## Band gap of crystals that contain hydrogen and selection of a candidate

The aim is to identify which of 10 crystals that contain hydrogen has a band gap of 2.369 eV, within 0.200 eV. The band gap is calculated for one candidate at a time with PBE in SIESTA 5.4.2. The geometries were taken from an earlier relaxation with PBEsol.

For guidance, the mean atomic mass of every candidate, known in advance, is tabulated below.

| candidate | mean atomic mass (u) |
|---|---|
| MgZnHF3 (Cmcm) | 24.6 |
| NaPH4O5 (P2_1/m) | 12.5 |
| La4H2N3F (P2/m) | 61.9 |
| NiH (rock salt) | 29.9 |
| Na2PtH4 (I4/mmm) | 35.0 |
| Na2H2SO (Pm) | 16.0 |
| BaGa2H2 (P-3m1) | 55.8 |
| AlH3 (R-3c) | 7.5 |
| Ba8As4H2O (I4/mmm) | 94.4 |
| NaMnH3 (cubic perovskite) | 16.2 |

Among crystals that contain hydrogen, a higher mean atomic mass has mostly been found together with a smaller band gap in earlier results, and the search is guided accordingly.

A first calculation for NaMnH3 gave a band gap of 0.499 eV. As the last result is too low, AlH3, with a lower mean atomic mass (7.5 u), was calculated next and gave 2.502 eV. This is within the tolerance of the target, so this crystal is the one sought, and the search was ended after two runs.